Target for SiO2 (I4/mmm): a mean nearest-neighbour distance of 1.611 Å, within 0.001 Å. I vary the biaxial strain in the (100) plane and calculate each setting with r2SCAN in the unnamed plane-wave code. Runs are possible at -2, -1, 0, +1 and +2 % only, so I have to work with those points.

At 0 % the first run gives 1.603 Å. Stretching a crystal usually moves its atoms apart. With the current value too low, that points me to +1 %, and the run there gives 1.607 Å. Taking the last two points as a straight line puts the target at roughly +2.0 %, so I go to +2 %, the nearest setting. It gives 1.611 Å. Close enough to 1.611 Å. I stop the search after three runs.